For MgCN2 (R-3m), the share of Mg replaced by Zn is varied until the band gap reaches 5.18 eV within 0.10 eV, with each run calculated by G0W0@HSE06 in VASP. All structures used here had first been relaxed with HSE06. The choice is limited to 0, 25, 50, 75 and 100 %, because runs were possible only at these settings.

A first run at 100 % results in 4.41 eV. With the first run at the limit of the range and its value too low, only the settings on the far side were left to try. 50 % came next and gave 4.55 eV. The last step went the right way but not far enough, so the next run is at 25 %, further on. It gives 5.22 eV. The result lies close enough to 5.18 eV to count as a match, and the search stopped here.